Finding the pressure that gives ZnHgSeS (R3m) a chosen lattice parameter c

At which pressure does ZnHgSeS (R3m) reach a lattice parameter c of 20.456 Å, within 0.008 Å? We answer this with optB88-vdW calculations in SIESTA. Runs can only be done at 0, 1, 2 and 4 GPa.

The first run, at 0 GPa, gives 20.527 Å.
The value so far is too high. Since pressure usually shortens the lattice parameters, the next run uses 1 GPa, which gives 20.460 Å.
Since this falls within the tolerance, no further run is needed.